To find the biaxial strain in the (10-10) plane at which the strain normal to the plane of TiCoO3 (R-3) comes to -2.758 %, give or take 0.300 %, I did a series of PBE runs in the unnamed code. I have -3, -1.5, +1.5 and +3 % to choose from when setting up runs, and nothing in between.

I started at -1.5 %, which gives 1.458 %. The result so far is too high. Since a crystal that is stretched in a plane usually gets thinner across it, I moved to +1.5 %, which gives -1.356 %. From a linear estimate over the last two runs, the target should be near +3.0 %. The nearest setting I can use is +3 %: -2.643 %. The target of -2.758 % is met within the tolerance, and the search stops.